**Finding the biaxial strain in the (0001) plane at which ScAlGa2O6 (R3) attains a chosen volume per atom**

The aim here is to find at which biaxial strain in the (0001) plane the volume per atom of ScAlGa2O6 (R3) comes to 10.26 Å³, within 0.04 Å³. I answer this with MACE-MPA-0 calculations in MACE. Calculations can be carried out only at the following settings: -3, -1.5, 0, +1.5 and +3 %.

My first run used -1.5 % and gave a value of 9.90 Å³.

Given that stretching a crystal usually gives it more volume, and that the value so far was too low, the appropriate next setting was 0 %. At this setting I found 10.09 Å³.

A straight line through the last two runs reaches the target at about +1.3 %. The nearest available setting is +1.5 %, which gave 10.28 Å³.

With this value inside the tolerance, I stopped the search after three runs in total.

Below, each of the runs described above appears in the order in which I performed it.

\begin{tabular}{lr}
\hline
strain (\%) & volume per atom (Å³) \\
\hline
-1.5 & 9.90 \\
0 & 10.09 \\
1.5 & 10.28 \\
\hline
\end{tabular}